For Ge3N4 (P6_3/m), a minimum direct gap of 2.463 eV is wanted, with a tolerance of 0.030 eV. The biaxial strain in the (0001) plane is changed from run to run, and the minimum direct gap is calculated each time with PBE in SIESTA. Before these calculations, the crystal structures had been relaxed with PBEsol. The choice of settings is limited, since a run can be set up only at -1.5, -0.75, 0, +0.75 and +1.5 %.

The search is started at 0 %, where 2.168 eV is obtained.

This value is too low. From a single run it cannot be told in which direction to go, so a second run is made at -0.75 %. It gives 2.328 eV.

The next setting is found with a straight line through the last two runs, which meets the target at about -1.38 %. At -1.5 %, the nearest setting available, a value of 2.466 eV is obtained.

The difference from the target, 2.463 eV, is now within the tolerance, so the search can be ended.